The target is a band gap of 1.107 eV for Zn5Cd3Se3S5 (Cm), with a tolerance of 0.004 eV, and the setting to be varied is the strain along [010] under uniaxial stress. The calculations are done with PBE in GPAW. Only the settings -0.8, 0, +0.8 and +1.6 % are available for the runs.

The search begins at 0 %, where the result is 1.083 eV. The value lies below the target. Since one run alone does not indicate the direction to take, a second calculation is done at -0.8 %, which gives 1.053 eV. The last two runs define a straight line that crosses the target at about +0.64 %. Of the available settings, +0.8 % is closest, and it yields 1.110 eV. This is close enough to the target to end the search, which took three runs in total.